From a set of 11 crystals of three elements, a crystal with a band gap of 2.14 eV, within 0.08 eV, is to be found by successive PBE+D3(BJ) calculations with CP2K 2026.2. Values of the formation energy from earlier calculations are given below for all candidates.

| candidate | structure | formation energy (eV/atom) |
|---|---|---|
| Cu2PI | P3m1 | 0.112 |
| K8Te3Se | Pm-3m | −1.044 |
| LiBiI4 | C2/m | −1.040 |
| BiSI | Pnma | −0.620 |
| Zn2BiBr | R3m | −0.149 |
| Ga4Sb3As | Amm2 | −0.149 |
| ZnSnN2 | P-6m2 | 0.761 |
| In4AsP3 | Amm2 | −0.190 |
| Cd3Te2Se | Cm | −0.405 |
| Zn2PI | P3m1 | −0.380 |
| CaCd2P2 | P-3m1 | −0.589 |

In previous results for crystals of three elements, the formation energy and the band gap tend to move in opposite directions, so a higher formation energy is taken to indicate a smaller band gap when candidates are selected. Calculation of the first candidate, ZnSnN2, gives 0.00 eV. The value falls short of the target, so a candidate with a lower formation energy is chosen. For CaCd2P2 (−0.589 eV/atom), 0.92 eV is obtained. Since this result is too low, a crystal with a lower formation energy is selected next: K8Te3Se, with −1.044 eV/atom, which gives 2.14 eV. This result is within the tolerance, so this crystal was identified as the one sought.